Problem: at which pressure does the volume per atom of La2TiCoO6 (Fm-3m) reach 12.051 Å³, to within 0.050 Å³? This is answered by calculations with MACE-MPA-0 in MACE. The available settings are 0, 4, 8 and 16 GPa. Runs cannot be performed anywhere else.

We start at 0 GPa and obtain 12.342 Å³. The current result is too high. Given that pressure lowers the volume per atom, 8 GPa is the sensible next choice, and it yields 11.837 Å³.

A straight line through the two latest results meets the target near 4.6 GPa, so the next run is at 4 GPa: 12.079 Å³. That is close enough to the target, so we stop here.